Finding the biaxial strain in the (110) plane that gives CaHfTiPbO6 (I-4) its wanted in-plane stress

The task: find the biaxial strain in the (110) plane that gives CaHfTiPbO6 (I-4) an in-plane stress of -7.8 GPa, within 0.6 GPa. We use PBE in GPAW. Only the settings -2, -1, +1 and +2 % are available for a run, and the search stays within them.

We start at -1 % and obtain -3.7 GPa. The current result is too high. Since more stretching needs more tensile stress, the next run moves to -2 %, which gives -7.7 GPa. The search ends here, since the result matches -7.8 GPa within the tolerance.